We searched for the strain along [111] under uniaxial stress at which the transverse strain of InP (zinc blende) equals 0.51 % to within 0.05 %. All runs used PBEsol as implemented in ABINIT 10.8.3. No setting other than -2, -1, +1 and +2 % is accessible to the calculations.

A first calculation at -1 % yielded 0.24 %. So far the result is too low. It is known that a crystal that is stretched in one direction usually shrinks across it. The search therefore moves to -2 %. There the value is 0.49 %. This meets the tolerance. In total, the search required two runs.